**Screening crystals of four elements for a given volume per atom**

Among 11 crystals of four elements, one with a volume per atom of 23.210 Å³, within 0.400 Å³, is sought. Calculations use LDA in VASP 6.6.1, for one candidate at a time.

For all candidates, the mean atomic mass is known in advance. It is given below.

\begin{tabular}{lrr}
\hline
candidate & structure & mean atomic mass (u) \\
\hline
InB3PN3 & Pmm2 & 27.53 \\
Al3InSb2As2 & Fmm2 & 73.64 \\
NbCoRuMo & Pmmm & 87.21 \\
ScAlMgO4 & Imma & 22.89 \\
LiMgAuSn & F-43m & 86.73 \\
CoHgPd2O4 & C2/m & 67.04 \\
BaSrZr2O6 & Imm2 & 50.34 \\
PbSbAsO6 & P312 & 55.54 \\
HfSnSe2S2 & Pm & 86.54 \\
VReTe2S2 & P-6m2 & 92.75 \\
Mg2ZnAs2P4 & P-42m & 43.08 \\
\hline
\end{tabular}

The choice follows a trend seen in earlier results for crystals of four elements. Those with a higher mean atomic mass mostly have a larger volume per atom. For InB3PN3, the first candidate, the volume per atom is 11.885 Å³. The result is too low. We turn to a higher mean atomic mass and choose HfSnSe2S2 (86.54 u). It yields 22.941 Å³. This is the crystal that was sought.